Calculations in VASP 6.6.1 with r2SCAN are used here. They should find the pressure at which ZrHfO4 (Pc) reaches a minimum direct gap of 4.7 eV, within 0.1 eV. The choice of settings is fixed. Calculations can be done at 0, 4, 8, 12 and 16 GPa, and at no other values.

The first run, at 0 GPa, gives 4.4 eV.

Because the first run sat at the end of the range and came out too low, only one side can be searched. 8 GPa is tried next. It yields 4.7 eV.

This is within the tolerance. The search ends.